It is to be determined at which shear strain between [1-100] and [0001] the mean nearest-neighbour distance of Cu3AuSn4 (P-6m2) is 2.5842 Å, with a tolerance of 0.0020 Å. PBEsol calculations in VASP are used for this. Runs are possible at 0, +1.8, +3.6 and +5.4 % and at no other settings.

A first run was made at 0 %, giving 2.6043 Å.

The first run used an extreme setting and gave too high a value. The search can therefore proceed in one direction only, and +1.8 % is selected next. The result is 2.5961 Å.

According to a straight line through the last two points, the target lies at about +4.4 %. A run at the nearest setting, +3.6 %, yielded 2.5880 Å.

Since the last step moved in the right direction but fell short, a run further on, at +5.4 %, was made and gave 2.5802 Å.

The search is concluded without a suitable setting being found. The target, 2.5842 Å, falls between the results for +3.6 % and +5.4 %, but both lie outside the tolerance. The best result is 2.5880 Å, obtained with +3.6 %, and the target would be reached at about +4.5 % by linear interpolation.